Change in volume per atom of point defects in crystals that contain oxygen: search for a target value

Which of 13 point defects in crystals that contain oxygen has a change in volume per atom of 1.040 %, within 0.100 %? The change in volume per atom is calculated with r2SCAN in the unnamed plane-wave code, one candidate at a time.

The table lists the distance to the site's neighbours of each candidate from earlier calculations.

```
candidate  crystal structure                      defect  mean distance to neighbours (Å)
SrO2                    Cmcm   K-doped, cell of 36 atoms                            2.662
LaSbO4                  Pbcn  Ta-doped, cell of 48 atoms                            2.002
MgZn5O6                   Cm                    6.67% Fe                            1.981
Mg2ZnO3                P-3m1   P-doped, cell of 54 atoms                            2.330
TiNiO3                   R-3   F-doped, cell of 40 atoms                            2.151
HfWO4                     Pc   N-doped, cell of 24 atoms                            2.012
SiO2                P4_12_12                      25% Fe                            1.774
ZrO2                  Pca2_1   N-doped, cell of 24 atoms                            2.172
Ti2O3                   R-3c  Pb-doped, cell of 40 atoms                            2.403
CuScO2              P6_3/mmc  Se-doped, cell of 32 atoms                            2.259
MgAl2O4               spinel   P-doped, cell of 56 atoms                            2.328
LaAlO3                  R-3c                     12.5% P                            2.038
NbAlO4                  C2/m                    16.7% Ga                            1.971
```

The choice among point defects in crystals that contain oxygen is guided by earlier results. Within point defects in crystals that contain oxygen, a larger distance to the site's neighbours mostly comes with a larger change in volume per atom. The first candidate is K-doped SrO2, with a change in volume per atom of 1.300 %. The result exceeds the target. Pb-doped Ti2O3, whose distance to the site's neighbours is smaller at 2.403 Å, follows and gives 3.008 %. Contrary to the rule, Pb-doped Ti2O3 leads away from the target. The distance to the site's neighbours alone does not decide the outcome, and the search continues. With the value too high, the next candidate is LaAlO3 with 12.5% P, with a smaller distance to the site's neighbours (2.038 Å). It yields 3.247 %. Against expectation, LaAlO3 with 12.5% P gives a value further from the target. The distance to the site's neighbours is not the whole story, and further candidates follow. Since the value is above the target, SiO2 with 25% Fe is chosen for its smaller distance to the site's neighbours of 1.774 Å. Its result is -1.273 %. A straight line through the last two points suggests a distance to the site's neighbours of about 1.909 Å, so NbAlO4 with 16.7% Ga, with 1.971 Å, is next. It gives 0.979 %. The crystal matches the target of 1.040 %. The search ends after five runs.